Searching among crystals of space group P4/mmm for a given maximum zone-centre phonon frequency without LO shift

With RPBE in SIESTA, the maximum zone-centre phonon frequency without LO shift of 10 crystals of space group P4/mmm is calculated in turn to find one within 30.00 cm⁻¹ of 413.43 cm⁻¹. For each candidate, the mean nearest-neighbour distance is known from earlier calculations:

| candidate | mean nearest-neighbour distance (Å) |
|---|---|
| GaInS2 | 2.7768 |
| GaInTe2 | 3.1083 |
| GaInSe2 | 2.9310 |
| RuMo | 2.7658 |
| MgAlHC | 2.1651 |
| NbRu | 2.7733 |
| YPbPS | 2.9375 |
| RuW | 2.7688 |
| KNaTa2S6 | 2.6352 |
| KNaTa2O6 | 2.1707 |

Earlier results for crystals of space group P4/mmm show that those with a larger mean nearest-neighbour distance mostly have lower values of maximum zone-centre phonon frequency without LO shift. This guides the choice.

The first result, for NbRu, is 147.62 cm⁻¹.

That is too low, so a crystal with a smaller mean nearest-neighbour distance comes next: KNaTa2S6, with 2.6352 Å. It gives 411.91 cm⁻¹.

This crystal is the one looked for, found after two runs.